This report covers a search for the pressure that gives K2S (antifluorite) a minimum direct gap of 3.19 eV within 0.03 eV, based on PBEsol+D3(BJ) calculations in GPAW. Only 0, 1.5, 3 and 6 GPa are available as settings for the runs.

The first run, at 1.5 GPa, gives 3.00 eV. Below target. A run at 6 GPa is added to determine the direction and returns 3.33 eV. The last two runs, joined by a straight line, point to roughly 4.1 GPa. Run at 3 GPa: 3.18 eV. This is within tolerance of the target, and the search ends.

The table below lists all runs described above, in the order in which they were made.

\begin{tabular}{lr}
\hline
pressure (GPa) & minimum direct gap (eV) \\
\hline
1.5 & 3.00 \\
6 & 3.33 \\
3 & 3.18 \\
\hline
\end{tabular}